Let's find the shear strain between [11-20] and [1-100] at which the minimum direct gap of AlGa2In3N6 (P3m1) hits 0.319 eV, within 0.006 eV. We use VASP with PBEsol for each run. The settings we can run are 0, +1.5, +3 and +4.5 %, and those are the only ones available to us.

The first run is at 0 %, and it gives 0.432 eV. Since the first run sat at one end of the range and its value was already too high, there is only one direction left to go. So we move to +3 %, which gives 0.357 eV. From the last two runs, a linear estimate says about +4.5 %. We go to +4.5 %, as close as we can get, and the result is 0.318 eV. This is close enough to 0.319 eV, and we can stop after three runs.